### Screening crystals of the CsCl type by volume per atom

Looking among 8 crystals of the CsCl type for a volume per atom of 15.00 Å³ within 0.30 Å³. Volume per atom is calculated for one candidate at a time, with SevenNet-0 in SevenNet 0.13.0. Mean atomic mass, already known, for each candidate:

```
candidate,mean atomic mass (u)
NiSi,43
PtSi,112
InNi,87
InSb,118
TlP,118
AlRh,65
TiRh,75
MgPd,65
```

In earlier results for crystals of the CsCl type, the volume per atom is mostly larger when the mean atomic mass is higher. This is used to pick candidates.

TlP first: 22.28 Å³. To bring the result down, TiRh was tried, having a lower mean atomic mass of 75 u. It gives 15.08 Å³. This is the crystal sought, found after two runs.